The task is to determine the biaxial strain in the (0001) plane that brings the mean nearest-neighbour distance of Li3P (P6_3/mmc) to 2.508 Å ± 0.001 Å, by calculations with CHGNet 0.3.0 in the chgnet package. Runs can be performed at 0, +1, +2 and +3 % and at no other settings.

Starting at 0 %, the calculation returns 2.493 Å. It is established that stretching a crystal usually moves its atoms apart. With the value so far too low, the search continues at +1 %. The result is 2.499 Å. The last step went the right way but not far enough. The next run, at +3 %, gives 2.508 Å. The target was 2.508 Å. This result is within the tolerance, so no further run is needed.